For YBiO3 (P3m1), which share of Y replaced by Lu gives a lattice parameter c of 6.043 Å within 0.003 Å? Calculations with PBE in VASP decide. Given: calculations can be carried out at 0, 33.3, 66.7 and 100 % and at no intermediate or further setting.

First run, at 0 %: 6.050 Å.

Since the first run already sat at an end of the range and came out too high, every remaining candidate lies on one side of it. Next: 66.7 %. Result: 6.020 Å.

Bracket: 0 % to 66.7 %. Run inside it, at 33.3 %: 6.033 Å.

Search ended without a match. Adjacent settings 0 % and 33.3 % bracket 6.043 Å, yet neither is within the tolerance. The nearer result is that of 0 %, 6.050 Å. By linear interpolation, the target would be reached at about 14 %.